## Worked example: tuning the electron affinity of Cd2SeS (P3m1) through the thickness of a film with (11-20) faces

The task in this exercise is to find the thickness of a film with (11-20) faces that brings the electron affinity of Cd2SeS (P3m1) to 3.74 eV, to within 0.03 eV, using PBEsol as implemented in PySCF. Calculations are available only at the following settings: 4.2, 6.3, 8.4 and 10.5 Å.

The first run, at 8.4 Å, gives 4.28 eV. One run cannot show whether to increase or decrease the setting, and the value is too high. At 4.2 Å we obtain 3.74 eV. That value lies close enough to the target of 3.74 eV, and the search stops after two runs.